## A search among crystals of space group R3m that contain nitrogen for a chosen density

Goal: a density of 9.6 g/cm³, to within 0.3 g/cm³. The candidates are 17 crystals of space group R3m that contain nitrogen. PBE calculations in the unnamed plane-wave code are run for one at a time.

Known beforehand is the mean atomic mass of each candidate:

\begin{tabular}{lr}
\hline
candidate & mean atomic mass (u) \\
\hline
Al2Ga3AsN4 & 39 \\
Ga4P3N & 48 \\
TiTa2NbN4 & 70 \\
Ga2PN & 46 \\
ZnGeN2 & 42 \\
HfNbCN & 74 \\
YSc2AlN4 & 33 \\
HfTaCN & 96 \\
Ga2In3N5 & 55 \\
Hf3TiCN3 & 80 \\
NaCNO & 16 \\
Nb4WCN4 & 62 \\
HfTiCN & 63 \\
HfVCN & 64 \\
YSc3BN5 & 30 \\
HfTi3CN3 & 47 \\
GeSn2N4 & 52 \\
\hline
\end{tabular}

For crystals of space group R3m that contain nitrogen, earlier results help. When the mean atomic mass is higher, the density is mostly higher as well. The choice follows this trend. We start with HfTaCN. The result is 13.8 g/cm³. Above target, so the search turns to a lower mean atomic mass. TiTa2NbN4 has 70 u and gives 11.0 g/cm³. By a straight line through the last two points, the target needs a mean atomic mass near 57 u. Ga2In3N5 is closest, at 55 u, and gives 6.4 g/cm³. Draw a straight line through the last two results. It reaches the target near a mean atomic mass of 65 u. The closest remaining candidate is HfVCN (64 u), which gives 10.1 g/cm³. A straight line through the last two results puts the target at a mean atomic mass of about 63 u. Of those left, HfTiCN comes nearest, at 63 u. It gives 9.5 g/cm³. The result matches 9.6 g/cm³ within the tolerance. The search among the crystals stops here.